We sought the thickness of a hydrogen-capped film with (10-10) faces at which the ionisation energy of SiGe (wurtzite) reaches 4.40 eV, within 0.01 eV. The ionisation energy was calculated with r2SCAN in VASP. Only 6.8, 10.2, 13.6 and 16.9 Å are available as settings for the runs.

A first calculation at 13.6 Å yields 4.44 eV. The value is too high, and one run does not show which way to go. A run at 6.8 Å gives 4.67 eV. The value moved away from the target. The next run, at 16.9 Å on the other side, gives 4.40 eV. This is within the tolerance, and the search ends.